Here the goal is a volume per atom of 12.38 Å³ for BaSr2Ti3O9 (P-3m1), within 0.02 Å³, and the setting to vary is biaxial strain in the (0001) plane. All runs use r2SCAN in VASP 6.6.1. Settings other than 0, +0.8, +1.6 and +2.4 % could not be run, so only those values are covered.

The first run, at 0 %, gives 12.26 Å³. Here the physics helps: stretching a crystal usually gives it more volume. With the current value too low, the search moves to +1.6 %, giving 12.54 Å³.

The last two results, joined by a straight line, hit the target at roughly +0.69 %. So next is +0.8 %, giving 12.39 Å³. That is within tolerance of the target, so the search stops here.